**Cu2O (Pn-3m): adjusting thickness of a film with (111) faces to reach a set minimum direct gap**

The minimum direct gap of Cu2O (Pn-3m) should come to 0.51 eV, within 0.02 eV. The thickness of a film with (111) faces that achieves this is sought with vdW-DF-cx in VASP 6.6.1. Structures come from an earlier relaxation with PBE. At 5, 7.5, 10 and 12.5 Å a run is possible, and at no other setting.

Run one: 12.5 Å, giving 0.45 eV.

Already at an end of the range, the first run gave a value that is too low. That leaves settings on one side only. Next is 7.5 Å, which gives 0.55 eV.

Between 7.5 Å and 12.5 Å the value crosses the target. A run at 10 Å, which lies between, gives 0.50 eV.

Here the search ends, since the result is within the tolerance.